A search is made among 9 crystals that contain copper for a mean nearest-neighbour distance of 1.38 Å, within 0.03 Å. One candidate at a time is calculated, with PBE in VASP 6.6.1. For guidance, the already known mean atomic mass of every candidate is tabulated below.

```
candidate          mean atomic mass (u)
Ti6CoCu (P-6m2)                    51.2
CuAgS (Pnma)                       67.8
InCu2BiSb2 (R3m)                  115.7
Cu2AuPdSn2 (Cmcm)                 111.3
CuAu2Sn3 (Cmc2_1)                 135.6
CrAl5CuW (P4/mmm)                  54.3
InCuSe2 (I-42d)                    84.1
HfCu2GeO4 (P-3m1)                  55.3
NaCuH2O2 (P-4m2)                   20.1
```

Among crystals that contain copper, a higher mean atomic mass has mostly gone with a larger mean nearest-neighbour distance in earlier results. The choice is guided by this. A first calculation, for CuAgS, gives 2.33 Å. Above target, so the next candidate has a lower mean atomic mass: NaCuH2O2 at 20.1 u, giving 1.40 Å. This crystal meets the target. The search was completed in two runs.